The question is which of 12 crystals of space group R-3m has a formation energy of -1.371 eV/atom, within 0.050 eV/atom. The formation energy is calculated with LDA in SIESTA, one candidate at a time. Previously calculated values of the mean nearest-neighbour distance are shown below. Each row is one candidate.

| candidate | mean nearest-neighbour distance (Å) |
|---|---|
| AuIrSe2 | 2.449 |
| Zn3CdCl8 | 2.461 |
| YGaN2 | 2.236 |
| Sc2Sb2Te3 | 2.916 |
| Zr3Si3N8 | 1.887 |
| YAgF4 | 2.240 |
| Sb2TeSe2 | 2.885 |
| Pb2SeS | 2.970 |
| Sn2SeS | 2.901 |
| Ge2SeS | 2.712 |
| Al4NiIrRu2 | 2.497 |
| Na3LiO2 | 1.942 |

The choice of candidate relies on earlier results for crystals of space group R-3m. In those results, the formation energy is mostly higher where the mean nearest-neighbour distance is larger. The first candidate is Sc2Sb2Te3. Its formation energy comes out as -0.210 eV/atom. This lies above the target. Next is AuIrSe2, whose mean nearest-neighbour distance is smaller, at 2.449 Å. Its result is 0.073 eV/atom. This goes against the rule of thumb. AuIrSe2 moved the result away from the target. Factors other than the mean nearest-neighbour distance play a part. Since the value is too high, the next choice is Zr3Si3N8, whose mean nearest-neighbour distance is smaller at 1.887 Å. The result is -1.541 eV/atom. From a straight line through the last two results, the mean nearest-neighbour distance should be about 1.946 Å. Na3LiO2, with 1.942 Å, is the nearest one left. It gives -1.390 eV/atom. This matches the target of -1.371 eV/atom within the tolerance. The search ends with this crystal.